# Screening crystals of space group I-4 for a target band gap

The aim is to find which of 15 crystals of space group I-4 has a band gap of 0.87 eV, within 0.20 eV. The band gap is calculated with PBEsol in Quantum ESPRESSO 7.5, one candidate at a time. The following table lists the candidates together with their known mean atomic mass.

```
candidate   mean atomic mass (u)
Li4VO4                        16
Ga2CdGeN4                     48
Ca2TiGeN4                     32
LiMnPO4                       22
BeSeO4                        25
BNO4                          15
AlInCu2Se4                    73
K2BaGeO4                      44
ZnCd2HgTe4                   125
Si9Ge                         33
LiLaW2Se8                     95
CdHgSnSe4                    107
Ni3P                          52
VZn2BAs4                      62
Al5As4P                       47
```

Previous work on crystals of space group I-4 indicates that a higher mean atomic mass usually accompanies a smaller band gap. This relation helps decide which candidate to try next.

The first candidate is K2BaGeO4, and its band gap comes out as 2.84 eV.

The value is above the target. The next candidate therefore has a higher mean atomic mass: AlInCu2Se4, at 73 u, gives 0.25 eV.

A straight line through the last two results puts the target at a mean atomic mass of about 66 u. Of the crystals left, VZn2BAs4 comes nearest (62 u), and it gives 0.00 eV.

The result for VZn2BAs4 went in the opposite direction to what the rule of thumb suggests, so the mean atomic mass is not the whole story. We go on with the search. To raise the value toward the target, we move to a lower mean atomic mass with Al5As4P, whose mean atomic mass is 47 u. Its result is 1.34 eV.

Joining the last two results with a straight line points to a mean atomic mass of about 52 u. Among those still untried, Ni3P (52 u) is nearest, and its result is 0.00 eV.

To raise the value toward the target, we move to a lower mean atomic mass with Ga2CdGeN4, whose mean atomic mass is 48 u. Its result is 0.90 eV.

This crystal is therefore the one that was looked for, and the search ends here.